At which pressure does the mean nearest-neighbour distance of InBiS2 (P-6m2) reach 2.583 Å, within 0.006 Å? Calculations with PBEsol in the unnamed code answer this. Keep in mind that the crystal can be computed at 0, 1.5, 3 and 6 GPa only.

The first run, at 0 GPa, gives 2.705 Å.

It is known that pressure usually brings the atoms closer together. Since the value so far is too high, this points the search toward 1.5 GPa, and that setting gives 2.667 Å.

A linear estimate based on the last two runs gives about 4.8 GPa. Running at the nearest setting, 6 GPa, yields 2.585 Å.

The search is therefore complete after three runs, with the result within the tolerance.